Matching a target density of states near the Fermi level within crystals of four elements

Which of 11 crystals of four elements has a density of states near the Fermi level of 0.230 states/eV per atom, within 0.020 states/eV per atom? I calculate the density of states near the Fermi level one candidate at a time with LAK in VASP 6.6.1. I used structures that had already been relaxed with r2SCAN+rVV10.

The mean atomic mass is already known for each candidate, as listed below.

| candidate | structure | mean atomic mass (u) |
|---|---|---|
| Ga2BSbN2 | P3m1 | 50.01 |
| ReSnTe2Se2 | Pm | 119.68 |
| TaSnPbC | R3m | 129.72 |
| PtReTe2Se2 | Pm | 132.41 |
| CaZnGeSb2 | P-6m2 | 84.32 |
| Si4Ge2PbC3 | Imm2 | 50.08 |
| HfSi4Ge2C3 | Imm2 | 47.21 |
| MgCdCu2O4 | P4mm | 40.98 |
| CaZnGeBi2 | P-6m2 | 119.21 |
| VMoP2Br2 | P-6m2 | 61.44 |
| Si4Ge2SnC3 | Imm2 | 41.23 |

Guide for the choice: in earlier results for crystals of four elements, crystals with a higher mean atomic mass have mostly had a higher density of states near the Fermi level.

First, ReSnTe2Se2: 0.424 states/eV per atom.

That is too high, so I turn to a crystal with a lower mean atomic mass: CaZnGeSb2, at 84.32 u. It gives 0.300 states/eV per atom.

Fitting a straight line to the last two results gives a mean atomic mass of about 64.36 u. The nearest candidate left is VMoP2Br2, at 61.44 u, which gives 0.933 states/eV per atom.

Against the rule of thumb, VMoP2Br2 moved the value away from the target. The mean atomic mass does not decide everything. We need a lower value and therefore a lower mean atomic mass. The next candidate, MgCdCu2O4 (40.98 u), yields 0.217 states/eV per atom.

That puts it within the tolerance of the target, so this is the crystal sought, found after four runs.